This memo tracks a search on YSc4GaN6 (P4mm). The pressure is varied until the mean nearest-neighbour distance is 2.1409 Å within 0.0008 Å. All runs use PBEsol in VASP. The run grid is fixed at 0, 3, 6 and 9 GPa. Points between these settings cannot be run.

Start at 6 GPa. Result: 2.1463 Å.

The last result was too high. The next step follows because pressure usually brings the atoms closer together. It is 9 GPa, which gives 2.1409 Å. This is within the tolerance. The search ends after two runs.